For MnFe4Co3 (Cmm2), we searched for the biaxial strain in the (001) plane at which the in-plane stress equals 2.7 GPa to within 0.5 GPa, using MACE-MPA-0 as implemented in MACE. The setting can take only the values -1.5, -0.75, +0.75 and +1.5 %, and no other values were available for the calculations.

A first run at +1.5 % gives 4.5 GPa. At this point the value is too high. It is known that more stretching needs more tensile stress. Following this, we chose +0.75 %, which gives 2.4 GPa. This is within the tolerance, so the search is complete.